A target density among crystals that contain zirconium

We look for a density of 6.616 g/cm³, within 0.200 g/cm³, among 15 crystals that contain zirconium. The candidates are calculated one after the other with SevenNet-l3i5, run in SevenNet 0.13.0.

The mean atomic mass of every candidate is known beforehand and is shown below.

```
candidate	structure	mean atomic mass (u)
ZrSi5Ge6	C2	55.62
ZrTi3O8	P-4m2	30.23
ZrMnIrSi	F-43m	91.62
ZrSnPb2O6	I4mm	72.03
ZrSi4C5	I-4	26.36
KLaZr2O6	Fm-3m	45.64
CaZrMn2Co2	Imm2	59.84
ZrTi3O8	C222	30.23
ZrRu	CsCl type	96.15
ZrHfSiN3	P3m1	56.64
ZrCo4Mo	F-43m	70.48
Zr2ZnNiGe2	Immm	75.30
Zr2HfTiN2	Amm2	72.80
BaSrZrHfO6	P4mm	59.07
ZrCrN2Cl	F222	41.34
```

We can make use of earlier results for crystals that contain zirconium. In those, the mean atomic mass and the density mostly rise together, so a higher mean atomic mass points to a higher density.

We begin with ZrRu. Its density comes out as 9.036 g/cm³.

We are above the target, so the next crystal should have a lower mean atomic mass. Zr2HfTiN2 fits, with 72.80 u, and gives 7.957 g/cm³.

The last two results define a straight line. It reaches the target at a mean atomic mass of roughly 43.78 u, so we take KLaZr2O6, with 45.64 u. The result is 5.169 g/cm³.

From the last two points, a straight line gives a mean atomic mass of about 59.74 u for the target. We pick CaZrMn2Co2, whose mean atomic mass of 59.84 u is nearest, and obtain 6.712 g/cm³.

We stop at CaZrMn2Co2. Its value of 6.712 g/cm³ meets the target of 6.616 g/cm³, after four runs in total.